Which pressure brings the Fermi velocity of AlCu2Ag (F-43m) to 12.37 ×10⁵ m/s, within 0.01 ×10⁵ m/s? Calculations with PBE in Quantum ESPRESSO can answer this. It should be said that the calculations are restricted to 0, 1.5, 3 and 6 GPa.

At 0 GPa, the calculation gives 12.32 ×10⁵ m/s. With the first run at the end of the available range giving a value that is too low, all remaining settings lie on one side of it. Of these, 3 GPa is tried next and gives 12.41 ×10⁵ m/s. A straight line through the last two runs reaches the target at about 1.7 GPa. The nearest available setting is 1.5 GPa, which gave 12.37 ×10⁵ m/s. This agrees with 12.37 ×10⁵ m/s within the tolerance, so no further runs are needed.